Target minimum direct gap: a search among crystals of three elements

Among 13 crystals of three elements, we want one whose minimum direct gap is 0.715 eV, within 0.100 eV. The minimum direct gap is calculated for each candidate in turn, with PBEsol in SIESTA. Structural relaxation was done separately and earlier, with r2SCAN.

The mean atomic mass of each candidate is already known and is listed below.

| candidate | structure | mean atomic mass (u) |
|---|---|---|
| Mg2As2O7 | C2/m | 28.2 |
| Al5GaP6 | P-4m2 | 32.5 |
| Na3Ag3As2 | R-3m | 67.8 |
| ZrHf2O6 | P-3m1 | 60.5 |
| InBO3 | R-3c | 34.7 |
| Zr4TiO10 | Immm | 38.2 |
| SiGe3O8 | Pmmm | 31.2 |
| Li2PbF6 | P321 | 37.2 |
| Cd2SeS | P3m1 | 84.0 |
| Sc4InN5 | R-3m | 36.5 |
| ScIn3N4 | Pm | 55.7 |
| Si3GeO8 | P1 | 23.7 |
| AlGaO3 | Pnma | 28.9 |

The choice is guided by earlier results for crystals of three elements, where a higher mean atomic mass usually came with a smaller minimum direct gap. Starting with Mg2As2O7, we get a minimum direct gap of 3.318 eV. That is too high, so we move to a crystal with a higher mean atomic mass: ZrHf2O6, at 60.5 u. It gives 3.591 eV. The result for ZrHf2O6 goes the opposite way from what the rule of thumb suggests. Clearly more than mean atomic mass is at play here. We keep going. Since the value is too high, we try Cd2SeS, which has a higher mean atomic mass of 84.0 u. Result: 0.751 eV. This is the crystal we were looking for, so the search stops after three runs.